Which of these 9 crystals that contain tin reaches a shear modulus of 33.4 GPa (within 2.0 GPa)? We check one candidate after another with SevenNet-0 calculations in SevenNet.

Here is the mean nearest-neighbour distance of each candidate, taken from earlier calculations.

| candidate | mean nearest-neighbour distance (Å) |
|---|---|
| Cd2SnTe2Se (Imm2) | 2.95 |
| Sr6SnPbO2 (Fm-3m) | 2.82 |
| LiGaSn2O6 (R3) | 2.03 |
| FeCu2Sn (Amm2) | 2.58 |
| Sn4PbTe4Se (I4/mmm) | 3.14 |
| Si3SnC2 (P3m1) | 1.99 |
| VSn3TeS7 (R3m) | 2.51 |
| Ge3Sn3N8 (Cc) | 1.91 |
| SnO2 (fluorite) | 2.23 |

For crystals that contain tin, earlier results suggest that the mean nearest-neighbour distance and the shear modulus tend to move in opposite directions: a larger mean nearest-neighbour distance mostly means a lower shear modulus. That guides which candidate to try. First up is Cd2SnTe2Se, with a shear modulus of 16.3 GPa. That is too low, so we pick a crystal with a smaller mean nearest-neighbour distance next: FeCu2Sn, whose mean nearest-neighbour distance is 2.58 Å. It gives 34.0 GPa. So this crystal matches within the tolerance, and the search stops here.